Aim: find the pressure at which Ag2O (Pn-3m) has a shortest interatomic distance of 2.029 Å (tolerance 0.003 Å). Method: PBEsol, run in the unnamed plane-wave code. Possible settings for the runs: -2, -1, 0, 0.9, 2.1, 9, 15, 22.5 and 30 GPa only.

First run at 0 GPa: 2.038 Å. The result is too high, and pressure usually brings the atoms closer together. Moved to 9 GPa accordingly, which gives 1.983 Å. A straight line through the last two runs reaches the target at about 1.47 GPa. Nearest available setting is 0.9 GPa, which gives 2.031 Å. Inside the tolerance, so search finished. Total: three runs.